The question is which share of Ba replaced by Sr brings the mean nearest-neighbour distance of Ba3ZrTi2O9 (P-3m1) to 2.145 Å, within 0.002 Å. Calculations with rigid-ion Morse in LAMMPS 22 Jul 2025 answer it. The available settings are limited to 0, 33.3, 66.7 and 100 %.

Run 1 at 33.3 % yields 2.159 Å. This is above the target. To find which way to go, a second run follows at 0 %. It gives 2.170 Å. The last two runs, joined by a straight line, put the target near 76 %. The run at 66.7 %, the closest setting available, gives 2.145 Å. This is within tolerance. The search ends.